The aim is to find, among 10 crystals of space group R3m, a crystal whose volume per atom is 33.86 Å³ to within 0.70 Å³. The volume per atom was computed with optPBE-vdW in VASP 6.6.1, one candidate at a time. Before the search, the mean atomic mass of each candidate was already available. It is listed below.

| candidate | mean atomic mass (u) |
|---|---|
| MgCdSe2 | 73.7 |
| ZnInBiTe | 129.2 |
| MoSe2 | 84.6 |
| ZnInAsTe | 95.7 |
| ZnInPTe | 84.7 |
| InGaZnO4 | 44.8 |
| ZnAlSeN | 46.3 |
| ZnInSbTe | 107.4 |
| WTe2 | 146.3 |
| SnSe2 | 92.2 |

Earlier results for crystals of space group R3m show that those with a higher mean atomic mass mostly have a larger volume per atom. We use this to guide the choice of candidates. We started with ZnInAsTe, which gives 30.09 Å³. This is below the target, so we turned to ZnInSbTe, whose mean atomic mass of 107.4 u is higher. Its result is 33.70 Å³. This crystal satisfies the target of 33.86 Å³, which ends the search.